**Which thickness of a film with (100) faces gives Si2CN4 (Aea2) the ionisation energy we want?**

At which thickness of a film with (100) faces does the ionisation energy of Si2CN4 (Aea2) reach 6.486 eV, to within 0.008 eV? Calculations with PBEsol in GPAW 26.7.0 can answer that. Not every setting is open to calculation. Runs can be carried out at 5.5, 8.3, 11 and 13.8 Å only.

The first run, at 11 Å, gives 6.628 eV.

Too high, then. To learn which way the value moves, a second calculation at 5.5 Å follows, and it yields 6.483 eV. That meets the target within the tolerance, so no further runs are needed.